Determination of the biaxial strain in its plane at which MoTe2 (single layer) attains a given film height

The film height of MoTe2 (single layer) is to be brought to 3.549 Å, with a tolerance of 0.005 Å, by varying the biaxial strain in its plane. All values are obtained from LDA calculations in VASP 6.6.1. The settings at which a calculation may be performed are restricted to 0, +1, +2 and +4 %.

At 0 %, the calculation yields 3.600 Å. At the first setting, which lies at one end of those available, the value is too high. It follows that the next candidate is +2 %. This run gives 3.547 Å. The result agrees with the target within the tolerance, so the search is stopped after two runs.